# Finding a crystal with a chosen elastic constant C11 among crystals of the Cu3Au type

We search 12 crystals of the Cu3Au type for one with an elastic constant C11 of 71 GPa, allowing 6 GPa either way. Each candidate is calculated on its own, with CHGNet 0.3.0 in the chgnet package. Each candidate's volume per atom is known from earlier calculations, as shown in this table:

| candidate | volume per atom (Å³) |
|---|---|
| NbCo3 | 12.18 |
| Au3Pd | 17.38 |
| Fe3Si | 10.92 |
| ZnAg3 | 17.20 |
| InPt3 | 16.62 |
| MgAg3 | 18.13 |
| Fe3Sn | 13.94 |
| GaNi3 | 11.41 |
| Mg3Al | 20.85 |
| Mg3Cd | 22.04 |
| Ag3Au | 17.99 |
| LuMg3 | 24.61 |

Earlier results tell us something useful about crystals of the Cu3Au type: when the volume per atom is larger, the elastic constant C11 is mostly lower. This guides which candidate we pick.

Our first candidate, NbCo3, gives 255 GPa. That is too high, so next we try a crystal with a larger volume per atom: LuMg3, whose volume per atom is 24.61 Å³. It gives 56 GPa. The linear estimate from the last two results is a volume per atom of about 23.67 Å³. Among those left, Mg3Cd is nearest at 22.04 Å³, and its result is 41 GPa. Here the rule of thumb fails, since Mg3Cd gives a value further from the target. The volume per atom is not all that matters, so we keep searching. Since the result is too low, the next candidate should have a smaller volume per atom. We take Mg3Al (20.85 Å³) and get 53 GPa. A linear estimate based on the last two results points to a volume per atom of about 19.07 Å³. We pick MgAg3, whose volume per atom of 18.13 Å³ is nearest among the remaining crystals, and get 67 GPa. So this is the crystal we were looking for, and the search stops here after five runs.